Selecting from crystals that contain nitrogen by transverse speed of sound

Among 10 crystals that contain nitrogen, the aim is a transverse speed of sound of 5.193 km/s within 0.090 km/s. Candidates are calculated one after another with PET-MAD-S 1.6 in UPET. Known values of mean atomic mass for all candidates:

<table>
<tr><th>candidate</th><th>structure</th><th>mean atomic mass (u)</th></tr>
<tr><td>Sc2AlGaN4</td><td>Cm</td><td>30.3</td></tr>
<tr><td>Ca2NF</td><td>P-3m1</td><td>28.3</td></tr>
<tr><td>VWN</td><td>P4/nmm</td><td>82.9</td></tr>
<tr><td>Y2ScInN4</td><td>R-3m</td><td>49.2</td></tr>
<tr><td>Nb3Mo2N5</td><td>R-3m</td><td>54.1</td></tr>
<tr><td>TiMoN</td><td>I-4m2</td><td>52.6</td></tr>
<tr><td>Zr2HfTi2N5</td><td>R-3m</td><td>52.7</td></tr>
<tr><td>Ti2N</td><td>R-3m</td><td>36.6</td></tr>
<tr><td>Al2PN</td><td>Pmc2_1</td><td>24.7</td></tr>
<tr><td>Ta4CN</td><td>P312</td><td>125.0</td></tr>
</table>

In earlier results for crystals that contain nitrogen, those with a higher mean atomic mass were mostly the ones with a lower transverse speed of sound. This is used to pick the next candidate.

For Nb3Mo2N5, the first candidate, the result is 2.238 km/s.

The next candidate, Al2PN, has a lower mean atomic mass (24.7 u), as the last result was too low. It gives 5.146 km/s.

With this crystal found, the search is complete after two runs.